The task is to determine the pressure that brings the density of YNbO4 (P-4m2) to 6.127 g/cm³ within 0.010 g/cm³. All runs use PBEsol in Quantum ESPRESSO 7.5. Runs are available only at the following settings: 0, 2, 4 and 6 GPa.

The first run, at 0 GPa, gives 6.034 g/cm³. Value so far: too low. Known behaviour: pressure raises the density. Next setting: 2 GPa, result 6.101 g/cm³. The step was too small. Going further, to 6 GPa, gives 6.226 g/cm³. The target lies between the results at 2 GPa and 6 GPa, so the next run is at 4 GPa, between the two. It gives 6.165 g/cm³. The results for the adjacent settings 2 GPa and 4 GPa enclose 6.127 g/cm³, yet each lies outside the tolerance. The closest result belongs to 2 GPa and amounts to 6.101 g/cm³. Joining the two results by a straight line gives an estimate of about 2.8 GPa for the target.

All runs described above are listed below in the order in which they were made.

\begin{tabular}{lr}
\hline
pressure (GPa) & density (g/cm³) \\
\hline
0 & 6.034 \\
2 & 6.101 \\
6 & 6.226 \\
4 & 6.165 \\
\hline
\end{tabular}